For GaInTe2 (P-6m2), the biaxial strain in the (0001) plane is varied until the mean nearest-neighbour distance is 2.699 Å within 0.001 Å. All runs use PBE+D3(BJ) in VASP. The available settings are limited to -0.8, 0, +0.8 and +1.6 %.

Starting at 0 % gives 2.693 Å.

The value so far is too low. Since stretching a crystal usually moves its atoms apart, the next run uses +0.8 %, which gives 2.699 Å.

This is within the tolerance. The search is complete after two runs.